Among 8 crystals that contain hafnium, we look for one whose Young's modulus lies within 6.00 GPa of 263.00 GPa. The calculations use UPET 0.3.1 at the PET-OMat-S level, one candidate at a time.

Values of mean nearest-neighbour distance from earlier calculations are available for all candidates:

| candidate | mean nearest-neighbour distance (Å) |
|---|---|
| Hf2TiVO8 (P-1) | 1.9878 |
| HfCo6SiGe5 (P6mm) | 2.4411 |
| Hf2TiNbO8 (Cmm2) | 2.0387 |
| ZrHfAlPd (F-43m) | 2.8943 |
| Zr3HfTi2N6 (Cm) | 2.1991 |
| HfVGa4 (Pmmm) | 2.6218 |
| Zr3HfCu2 (P2/m) | 2.8330 |
| HfTa2Nb2N5 (R3m) | 2.2118 |

For crystals that contain hafnium, earlier calculations indicate that a lower Young's modulus mostly accompanies a larger mean nearest-neighbour distance. The candidates are ranked accordingly. We begin with ZrHfAlPd, which gives 9.46 GPa. The last result is short of the target, so the search moves to Hf2TiNbO8, which has a smaller mean nearest-neighbour distance (2.0387 Å). It returns 249.74 GPa. Linear estimate for the mean nearest-neighbour distance at the target: about 1.9915 Å. Nearest remaining candidate: Hf2TiVO8, at 1.9878 Å, giving 261.08 GPa. As this falls within the tolerance, the search ends with this crystal after three runs.